The question was which biaxial strain in the (111) plane gave Cu3AsS4 (P-43m) a volume per atom of 18.60 Å³, within 0.05 Å³. It was answered with calculations using r2SCAN in VASP. Runs were possible only at the following settings: -2, -1, 0, +1 and +2 %.

A first calculation was made at 0 %. The result was 18.17 Å³.

The current value was too low, and stretching a crystal usually gives it more volume. Accordingly, +2 % was chosen as the next setting. Its run gave 18.62 Å³. This was within the tolerance of the target, and the search ended after two runs.